## Biaxial strain in the (001) plane as a control parameter for the strain normal to the plane of CoNi2IrSi4 (Pm)

For CoNi2IrSi4 (Pm), we look for the biaxial strain in the (001) plane that gives a strain normal to the plane of −2.24 %, accepting a deviation of 0.20 %. The runs are done with VASP at the PBEsol level. In this protocol, the allowed settings are fixed to -2.4, -1.2, +1.2 and +2.4 %. Intermediate settings cannot be run.

The first run, at −1.2 %, gives 1.22 %. Known from physics: a crystal that is stretched in a plane usually gets thinner across it. With the current value too high, the search moves to +2.4 % and obtains −2.34 %. The result is within the tolerance, which completes the search. In total we made two runs.